Finding the strain along [100] under uniaxial stress that gives WMo3Te8 (Imm2) the wanted density

Task: find the strain along [100] under uniaxial stress at which the density of WMo3Te8 (Imm2) reaches 8.48 g/cm³, within 0.01 g/cm³. We answer this with LDA calculations in SIESTA 5.4.2. You can run the calculation at -2.4, -1.6, -0.8 and 0 %, but at no other setting.

The search starts at -1.6 %, with a result of 8.53 g/cm³. The value so far is too high. Since stretching a crystal usually lowers its density, we move to 0 %. It gives 8.45 g/cm³. A straight line through the last two runs reaches the target at about -0.60 %. The nearest available setting is -0.8 %. It gives 8.49 g/cm³. We are close enough to 8.48 g/cm³ now, so we stop. In total we made three runs.

For reference, the table below lists the runs in the order in which they were carried out.

| strain (%) | density (g/cm³) |
|---|---|
| -1.6 | 8.53 |
| 0 | 8.45 |
| -0.8 | 8.49 |